The task is to find a crystal with a maximum atomic spin moment of 1.431 μB, within 0.100 μB, among 13 films that contain tellurium. Each candidate is calculated separately with PBEsol in GPAW. Previous calculations supply the density of states near the Fermi level for all candidates. They are listed below.

```
candidate	crystal structure	film	DOS within 0.2 eV of the Fermi level (states/eV per atom)
VCuTeO(100)	P4/nmm	5.4 Å	0.5
Cr3Te2Se(10-10)	–	10 Å, Se at the surface	0.6
CdCoTe2(11-20)	R3m	6.4 Å	1.0
V2Te2S(11-20)	P-6m2	5.6 Å	0.6
Fe3TeSe2(10-10)	–	10 Å, Te at the surface	1.1
CrCdTe2(010)	R3m	6.7 Å	0.4
CrPtTe2(11-20)	P-3m1	8.4 Å	0.7
Mn3Cd2Te5(110)	–	10 Å, Cd at the surface	0.6
CrTe(10-10)	–	10 Å, Te at the surface	0.6
MnCoTeC(100)	Pmn2_1	7.4 Å	0.8
MnCrTe2(10-10)	P-3m1	14.2 Å	0.6
MnTe(110)	rock salt	3.9 Å	0.5
Fe2TeSe(11-20)	P-6m2	3.9 Å	1.4
```

Among films that contain tellurium, a higher density of states near the Fermi level has in earlier results mostly gone together with a smaller maximum atomic spin moment. The search draws on this tendency.

1. A first calculation for CdCoTe2(11-20) gives a maximum atomic spin moment of 1.757 μB.
2. Since the value is too high, the next candidate should have a higher density of states near the Fermi level. For Fe3TeSe2(10-10) (1.1 states/eV per atom), the result is 1.928 μB.
3. For Fe3TeSe2(10-10), the value moved the wrong way. So the density of states near the Fermi level does not decide the matter alone. The search proceeds. The next candidate, Fe2TeSe(11-20), has a higher density of states near the Fermi level of 1.4 states/eV per atom, since the last result was too high. It gives 1.369 μB.

The result falls within the tolerance around the target. This crystal is therefore the one looked for, found after three runs.